The question addressed by these MACE-MPA-0 calculations in MACE 0.3.16 is at which pressure the volume per atom of HfTi2NbN4 (Pmm2) equals 10.27 Å³, within a tolerance of 0.01 Å³. Runs can be performed at 0, 1.5, 3, 4.5 and 6 GPa, and at no settings in between.

We start at 0 GPa, where the calculation yields 10.50 Å³.

At this point the result is too high. It is known that pressure lowers the volume per atom. This points the search toward 1.5 GPa, where the value is 10.44 Å³.

From the last two runs, a linear estimate puts the target at about 5.7 GPa. The closest setting available is 6 GPa, and there the result is 10.27 Å³.

The result lies within the tolerance, and the search is complete after three runs.